I looked for the shear strain between [001] and [010] at which the mean nearest-neighbour distance of HfMo3N4 (P2/m) comes to 2.16 Å, within 0.01 Å, using PBE in VASP. Runs are possible only at 0, +2.25, +4.5 and +6.75 %.

The first setting is 0 %. The result is 2.20 Å.

With the first run at the limit of the range giving a value that was too high, every remaining setting lies on one side of it. Next in line was +4.5 %, which gave 2.16 Å. This meets the target of 2.16 Å within the tolerance, and the search stops after two runs.